This search looked for the strain along [110] under uniaxial stress at which Cu2O (Pn-3m) had a minimum optical phonon frequency of 51.7 cm⁻¹, within 0.4 cm⁻¹. All runs used MACE-MPA-0 in MACE 0.3.16. The available settings were 0, +1.5, +3 and +4.5 %, and no runs were made at other values.

A first run was made at +1.5 %. It gave 55.2 cm⁻¹. Because the value was too high and one run could not tell the direction, the next run was placed at +3 %. It gave 52.0 cm⁻¹. This met the requirement, and no further runs were made.